Among 14 crystals that contain titanium, the one with a density of 6.0 g/cm³, within 0.2 g/cm³, is sought. Candidates are calculated one after another with SevenNet-0, using SevenNet.

The candidates and their known mean atomic mass are listed below.

| candidate | mean atomic mass (u) |
|---|---|
| ZrHfTiPb3O9 (Cm) | 72.21 |
| ZrHf2TiSe8 (I-42m) | 93.99 |
| HfTi2Nb2N5 (R3m) | 53.01 |
| CaTiS3 (P4mm) | 36.83 |
| Zr2HfTi3N6 (P3m1) | 49.05 |
| ZrHf2TiO8 (I-42m) | 52.01 |
| TiHClO (Pmm2) | 25.08 |
| TiVSi4 (Amm2) | 35.19 |
| Ba3HfTi2O9 (P-3m1) | 55.35 |
| NaTi2BiO6 (I-42m) | 42.37 |
| TiSnO4 (P312) | 38.43 |
| BaNaTiBiO6 (F-43m) | 51.32 |
| TiZnBi2O6 (Amm2) | 62.72 |
| Ti2AlN (P6_3/mmc) | 34.18 |

Previous results for crystals that contain titanium show mean atomic mass and density rising together in most cases, those with a higher mean atomic mass having a higher density. This was used to direct the search.

For the first candidate, TiHClO, the density comes out as 3.2 g/cm³.

To raise the result, a candidate with a higher mean atomic mass is selected: Zr2HfTi3N6 (49.05 u), giving 7.5 g/cm³.

A linear estimate from the last two results places the target near a mean atomic mass of 40.69 u. The closest remaining candidate is NaTi2BiO6 (42.37 u), which gives 6.0 g/cm³.

Its value lies within the tolerance, and it is thus the crystal sought.